Our target is a minimum direct gap of 2.89 eV, within 0.20 eV, among 12 crystals of space group I-4. Candidates are calculated one at a time with LAK in VASP 6.6.1. Before the calculations reported here, each structure was relaxed with r2SCAN.

For guidance we list the known mean atomic mass of each candidate:

| candidate | mean atomic mass (u) |
|---|---|
| HfSi5N8 | 30.78 |
| Cu2GePbS4 | 66.90 |
| In4As2PN | 81.76 |
| Al4GaP5 | 33.25 |
| ScSbO4 | 38.45 |
| AlGaCdTe4 | 102.79 |
| HfSn5N8 | 63.15 |
| ScAlIn2N4 | 44.70 |
| Zn4SiSnO8 | 38.31 |
| Cd4HgTe5 | 128.82 |
| Cu2ZnSnSe4 | 78.38 |
| ZnCu2GeTe4 | 96.94 |

In earlier results for crystals of space group I-4, candidates with a higher mean atomic mass mostly had a smaller minimum direct gap, so we let the mean atomic mass steer the search. We begin with In4As2PN, whose minimum direct gap comes out at 0.27 eV. The value lies below the target, so we move to Al4GaP5, whose lower mean atomic mass of 33.25 u should help. It gives 2.84 eV. This is close enough to 2.89 eV to satisfy the tolerance, and we take this crystal as the result.